At which pressure does the volume per atom of Ba2N (R-3m) come to 35.4 Å³? The tolerance is 0.2 Å³. To answer this, I ran PBE calculations in VASP. We were limited to runs at 0, 0.5, 1 and 2 GPa.

The search begins at 1 GPa. Here the result is 33.7 Å³. So far the result is too low. Since pressure lowers the volume per atom, the next setting should be 0 GPa. The run with 0 GPa gives 35.4 Å³. This value is close enough to 35.4 Å³. No further runs are needed.